The aim is to identify, among 14 crystals of space group P3m1, a crystal with an effective electron mass within 0.030 mₑ of 0.161 mₑ. The effective electron mass is obtained with PBEsol in FLEUR for a single candidate at a time.

For each of the candidates, the minimum direct gap is already known from previous calculations and is shown below.

```
candidate  minimum direct gap (eV)
MgZn3Se4                      1.40
AlGaAsP                       1.16
Ga3AsP2                       1.19
LuYO3                         4.29
InBN2                         0.80
AlGa2P3                       1.88
CsHfTlF6                      5.92
MgZnSe2                       1.57
ScCuS2                        1.48
YGaO3                         1.41
Pb2SeS                        1.06
TiGeC2                        1.37
Ca2PI                         2.11
ZnBeS2                        3.16
```

The choice follows a trend seen in earlier results for crystals of space group P3m1, in which a larger minimum direct gap mostly goes with a larger effective electron mass.

For CsHfTlF6, the first candidate, the calculation yields 0.976 mₑ.

As the result exceeds the target, the next candidate should have a smaller minimum direct gap. AlGa2P3, with 1.88 eV, gives 0.360 mₑ.

Since the value is too high, InBN2 is calculated next, its minimum direct gap (0.80 eV) being smaller. The result is 0.176 mₑ.

Since this result is within the tolerance, the crystal in question is the one looked for.